**Finding the share of Zn replaced by Cd for a target lattice parameter c in Zn2SeS (Pmn2_1)**

At which share of Zn replaced by Cd does the lattice parameter c of Zn2SeS (Pmn2_1) come to 6.85 Å, within 0.03 Å? This is answered with calculations in VASP, using PBEsol. Calculations are available only at 0, 25, 50, 75 and 100 %.

A first calculation at 50 % yields 6.63 Å.

The value so far is too low. The direction of change is not yet known. A run at 75 % is made to find it. It gives 6.73 Å.

The last step helped but did not go far enough. The next run, at 100 %, goes further. It gives 6.87 Å.

That meets the target of 6.85 Å. No further runs are needed.

Exactly 6.85 Å would lie at about 96.4 %. This follows from interpolating between the runs.